## Finding the biaxial strain in the (001) plane that gives Ti2N (I4_1/amd) a chosen mean nearest-neighbour distance

This section finds the biaxial strain in the (001) plane at which the mean nearest-neighbour distance of Ti2N (I4_1/amd) comes to 2.110 Å, within 0.002 Å, using calculations with GFN1-xTB in tblite. Calculations are available only at -0.75, 0, +0.75 and +1.5 %.

A first run at 0 % yields 2.080 Å. The value found up to this point is too low. Stretching a crystal usually moves its atoms apart, so the search moves to +0.75 %, where the result is 2.096 Å. On a straight line through the last two runs, the target falls at roughly +1.41 %. The next run is therefore at +1.5 %, which gives 2.111 Å. Since the value is now within the tolerance, no further runs are needed. The search took three runs in all.